**Searching among crystals of space group R3m that contain platinum for a particular minimum optical phonon frequency**

Among 13 crystals of space group R3m that contain platinum, I looked for a minimum optical phonon frequency of 66 cm⁻¹ to within 2 cm⁻¹, calculating one candidate at a time with PET-MAD-S 1.6 in UPET.

The mean atomic mass is already known for all candidates, as listed here:

```json
[
  {"candidate": "CdPtAs2", "mean atomic mass (u)": 114},
  {"candidate": "Sr2LiPt", "mean atomic mass (u)": 94},
  {"candidate": "Ga3Pt2Sn", "mean atomic mass (u)": 120},
  {"candidate": "SrZrPt2Bi2", "mean atomic mass (u)": 164},
  {"candidate": "Sr2HgPt", "mean atomic mass (u)": 143},
  {"candidate": "Sr2AgPt", "mean atomic mass (u)": 120},
  {"candidate": "Sr2ZnPt", "mean atomic mass (u)": 109},
  {"candidate": "Hg3Pt2Sn", "mean atomic mass (u)": 185},
  {"candidate": "Sr2CdPt", "mean atomic mass (u)": 121},
  {"candidate": "Cd3Pt2Sn", "mean atomic mass (u)": 141},
  {"candidate": "Y2PdPtBi2", "mean atomic mass (u)": 150},
  {"candidate": "HgPtAs2", "mean atomic mass (u)": 136},
  {"candidate": "Pt4Te3SeS4", "mean atomic mass (u)": 114}
]
```

Among crystals of space group R3m that contain platinum, earlier results suggest that a higher mean atomic mass mostly goes with a lower minimum optical phonon frequency. That gave me a way to choose. The search opens with Y2PdPtBi2, whose minimum optical phonon frequency turns out to be 59 cm⁻¹. The value is too low, so the next candidate has a lower mean atomic mass: Cd3Pt2Sn, at 141 u, giving 42 cm⁻¹. That step with Cd3Pt2Sn took me further from the target, which shows that the mean atomic mass is not everything. The search goes on. Since the value is too low, I chose Sr2ZnPt, with a mean atomic mass of 109 u, which is lower. The result is 81 cm⁻¹. Fitting a straight line to the last two results suggests a mean atomic mass of about 121 u. The nearest remaining candidate, Sr2CdPt with 121 u, gives 65 cm⁻¹. So this is the crystal the search was meant to find.